**Searching among films that contain selenium for a given band gap**

Among 10 films that contain selenium, the aim was to find one with a band gap of 4.078 eV, within 0.100 eV. Each candidate was calculated separately with r2SCAN in VASP. Before the search, the mean nearest-neighbour distance of each candidate was collected from earlier calculations:

| candidate | crystal structure | film | mean nearest-neighbour distance (Å) |
|---|---|---|---|
| KNi2Se2(101) | I4/mmm | 11.1 Å | 2.4926 |
| MgCdSe2(11-20) | R3m | 8.6 Å | 2.5458 |
| GeSn2Te2Se(11-20) | P3m1 | 4.3 Å | 2.7630 |
| Rb2Pd3Se4(010) | Fddd | 11.1 Å | 2.6667 |
| Tl3AsSe2S(010) | Cm | 14.4 Å | 2.6300 |
| ZnHgSeS(11-20) | R3m | 6.0 Å | 2.3876 |
| MgZn2Se3(11-20) | P3m1 | 8.1 Å | 2.4231 |
| AlCdAsSe(11-20) | R3m | 8.2 Å | 2.4568 |
| Na2SeO4(010) | Fddd | 10.4 Å | 1.8375 |
| CdPbSe2(10-10) | P6_3mc | 3.7 Å | 2.6556 |

Among films that contain selenium, a larger mean nearest-neighbour distance had mostly come with a smaller band gap in earlier results, so this trend was followed when picking candidates.

For the first candidate, AlCdAsSe(11-20), the band gap was 2.082 eV. This was too low, so a crystal with a smaller mean nearest-neighbour distance was chosen next: Na2SeO4(010), whose mean nearest-neighbour distance was 1.8375 Å. It gave 4.097 eV. The result for Na2SeO4(010) was 4.097 eV, which met the target of 4.078 eV. The search took two runs.